Selecting one of the point defects in crystals that contain hafnium by its change in volume per atom

This experiment searches 9 point defects in crystals that contain hafnium for a change in volume per atom of 0.302 %, with a tolerance of 0.070 %. The change in volume per atom of each candidate is obtained separately with PBEsol in the unnamed code.

Earlier calculations give the following values of distance to the site's neighbours for the candidates.

| candidate | crystal structure | defect | mean distance to neighbours (Å) |
|---|---|---|---|
| HfCu2P2 | P-3m1 | Ta-doped, cell of 30 atoms | 2.5972 |
| HfSiC2 | P-4m2 | B-doped, cell of 32 atoms | 2.1496 |
| Hf3TiN4 | C2/m | O-doped, cell of 48 atoms | 2.2935 |
| HfO2 | P4_2/nmc | Er-doped, cell of 24 atoms | 2.2193 |
| HfNb3O8 | R-3m | 4.17% N | 2.1104 |
| ZrHfV4 | F-43m | Mn-doped, cell of 24 atoms | 2.9653 |
| ZrHfN2 | P-6m2 | 5.56% C | 2.2627 |
| Zr4HfN4 | I4/m | Bi-doped, cell of 36 atoms | 2.4597 |
| Hf2TiN3 | P2_1/m | C-doped, cell of 24 atoms | 2.2169 |

Within point defects in crystals that contain hafnium, the distance to the site's neighbours and the change in volume per atom have so far tended to move in opposite directions, those with a larger distance to the site's neighbours mostly having a smaller change in volume per atom. This informs the selection.

1. First to be calculated is Mn-doped ZrHfV4, with -1.936 %.
2. Too low. Moving to a smaller distance to the site's neighbours, the search takes Bi-doped Zr4HfN4, whose distance to the site's neighbours is 2.4597 Å, and obtains 1.623 %.
3. A straight line through the last two results puts the target at a distance to the site's neighbours of about 2.6474 Å. Of the remaining candidates, Ta-doped HfCu2P2 (2.5972 Å) comes nearest, and it gives -0.856 %.

Search concluded without a match. On the results so far and the selection rule, the sought crystal should have a distance to the site's neighbours between 2.4597 Å and 2.5972 Å, yet none of the remaining candidates falls within that interval. The closest value obtained was that of Ta-doped HfCu2P2, at -0.856 %.